### Finding the biaxial strain in the (10-10) plane that gives ZnTe (P6_422) the wanted density

For ZnTe (P6_422) I looked for the biaxial strain in the (10-10) plane that gives a density of 6.61 g/cm³, accepting a deviation of up to 0.01 g/cm³. The calculations were done with PBEsol in Quantum ESPRESSO 7.5. Only the following settings can be run: -3, -2, -1 and 0 %.

My first setting was -2 %, which gives 6.53 g/cm³.

The value so far is too low. Since stretching a crystal usually lowers its density, I moved to -3 %, which gave 6.61 g/cm³. The result is within tolerance of the target, so no further runs are needed. Total: two runs.